Calculations with PET-MAD-S 1.6 in UPET 0.3.1 were used to determine at which biaxial strain in the (11-20) plane the density of Hf3Sn3N8 (R-3m) comes to 8.94 g/cm³, within 0.03 g/cm³. Runs are available at -2, -1, 0, +1 and +2 % and at no other settings, which means the setting in question can only be one of these.

Starting at 0 %, the calculation gives 9.08 g/cm³. It is known that stretching a crystal usually lowers its density. With the current value too high, this pointed the search toward +1 %, and the run there gave 8.95 g/cm³. This satisfies the tolerance, and the search is complete.